The aim is to find the biaxial strain in the (001) plane at which Cs3AuGe4 (Pmmn) has a mean nearest-neighbour distance of 2.953 Å, to within 0.002 Å. Each trial setting is calculated with r2SCAN using VASP. Runs are available at -1.2, 0, +1.2 and +2.4 % and at no other settings.

The first run, at 0 %, gives 2.968 Å. The value obtained so far is too high. Since stretching a crystal usually moves its atoms apart, the next run uses −1.2 %, which gives 2.954 Å. The result is close enough to the target of 2.953 Å, and no further runs are needed.